Calculations with SevenNet-l3i5, run in SevenNet 0.13.0, can tell us at which pressure the lattice parameter c of HfW3Mo2N6 (C2/m) comes to 5.840 Å, within a tolerance of 0.001 Å. Only the following settings can be computed: 0, 2, 4 and 6 GPa.

A first calculation at 4 GPa yields 5.822 Å.

It is known that pressure usually shortens the lattice parameters. Because the result obtained so far is too low, the next run uses 0 GPa, and it yields 5.840 Å. This is close enough to the target of 5.840 Å, so the search stops after two runs.